Target: a shear modulus of 80 GPa, within 3 GPa. Candidates: 10 crystals that contain carbon. Method: PET-OMat-S in UPET, one candidate per run.

Known values of the formation energy, from previous calculations, for all candidates:

| candidate | structure | formation energy (eV/atom) |
|---|---|---|
| Ge3C | R3m | 0.549 |
| ErZrC4 | Pmmm | 0.241 |
| ZrNb3Mo2C3 | P3m1 | −0.396 |
| ZrNb3C2N2 | P3m1 | −0.910 |
| NbW2CN2 | P-6m2 | −0.586 |
| Ge13C3 | Cm | 0.426 |
| SrCo2SeC | I4mm | −0.318 |
| YIrC2 | Amm2 | −0.345 |
| Zr3Hf3C2N2 | Pm | −1.162 |
| TaSi5SnC5 | P3 | 0.376 |

For crystals that contain carbon, earlier results link a higher formation energy to a lower shear modulus in most cases. Candidates are chosen with this in mind. Run 1: SrCo2SeC, with a shear modulus of 62 GPa. Below target, so the next candidate is NbW2CN2, with a lower formation energy of −0.586 eV/atom. It gives 223 GPa. Fitting a straight line to the last two points places the target near a formation energy of −0.348 eV/atom. YIrC2, with −0.345 eV/atom, is nearest among those left and yields 74 GPa. A straight line through the last two results puts the target at a formation energy of about −0.355 eV/atom. Of the remaining candidates, ZrNb3Mo2C3 comes nearest (−0.396 eV/atom) and gives 80 GPa. With this result inside the tolerance, the crystal is identified and the search is complete after four runs.